Using PBEsol in VASP, we search for the share of Te replaced by Se at which BeTe (zinc blende) has a shear modulus of 53.66 GPa, to within 0.60 GPa. Calculations are available only at 0, 25, 50, 75 and 100 %.

Starting at 50 %, we obtain 46.05 GPa.

This is below the target, and a single run does not show which way to move, so a second run is made at 75 %. It gives 49.43 GPa.

The direction was correct but the step too small. The run at 100 %, beyond the last one, yields 53.60 GPa.

This value falls within the tolerance, and no further runs are needed.